For Y2TeO2 (I4/mmm), a mean nearest-neighbour distance of 2.4595 Å is targeted, with a tolerance of 0.0020 Å. The biaxial strain in the (001) plane is varied, and each setting is calculated with PBEsol in VASP 6.6.1. The available runs cover the settings -1, 0, +1 and +2 %. No other setting can be run.

The initial setting is +2 %. It gives 2.4801 Å. It is known that stretching a crystal usually moves its atoms apart. With the current value too high, this fixes the side on which the next setting lies. The run at +1 % gave 2.4693 Å. Following a straight line through the two latest results, the target should lie near +0.1 %. The run is made at 0 % and yields 2.4586 Å. This result lies within the tolerance, so the search ends here.